Choice of pressure for a target maximum zone-centre phonon frequency without LO shift in IrO2 (rutile)

The task in this entry is to find the pressure at which the maximum zone-centre phonon frequency without LO shift of IrO2 (rutile) comes to 773.63 cm⁻¹, with a tolerance of 3.00 cm⁻¹. I use PET-OMAD-S in UPET. I can only run calculations at the following settings: 0, 3, 6, 9 and 12 GPa.

I start at 9 GPa and obtain 824.27 cm⁻¹.

Too high. To find the direction I need a second point, and at 6 GPa I obtain 808.11 cm⁻¹.

The linear estimate through the last two points is -0.4 GPa. Taking the nearest available setting, 0 GPa, I obtain 774.32 cm⁻¹.

The result falls inside the tolerance, and I stop the search at this point.